Sought: the pressure at which C (diamond) has a band gap of 5.28 eV, within 0.01 eV. Calculated with HSE06@PBE in GPAW. Structures were relaxed beforehand with PBEsol. No settings other than 0, 4, 8, 12 and 16 GPa are available for runs.

At 16 GPa the result is 5.39 eV. Because the first run, at the end of the range, already came out too high, the search moves to the remaining side and continues with 12 GPa: 5.36 eV. Taking the last two runs as a straight line, the target falls at about 1.3 GPa. The closest setting available, 0 GPa, yields 5.28 eV. This meets the target within the tolerance. The search ends after three runs.